The aim is to find, among 11 crystals of space group I4/mcm that contain tellurium, a crystal with a band gap of 0.55 eV within 0.05 eV. Candidates are calculated one after another with r2SCAN in GPAW 26.7.0.

Below, the volume per atom of each candidate is given as found in earlier calculations.

\begin{tabular}{lr}
\hline
candidate & volume per atom (Å³) \\
\hline
NaInTe2 & 31.629 \\
GaHgTe2 & 29.120 \\
GaTlTe2 & 31.517 \\
LiGaTe2 & 27.168 \\
LiInTe2 & 29.913 \\
RbInTe2 & 37.191 \\
InTlTe2 & 33.786 \\
KInTe2 & 34.931 \\
AlGaTe2 & 28.681 \\
GaCuTe2 & 24.695 \\
NaGaTe2 & 29.024 \\
\hline
\end{tabular}

Earlier results for crystals of space group I4/mcm that contain tellurium show that those with a larger volume per atom mostly have a larger band gap. This guides the choice of candidates.

The search begins with LiInTe2. Its band gap is 0.87 eV. This is too high, so a crystal with a smaller volume per atom is tried next: AlGaTe2, whose volume per atom is 28.681 Å³. It gives 0.57 eV. This is the crystal that was sought, and no further candidates need to be checked.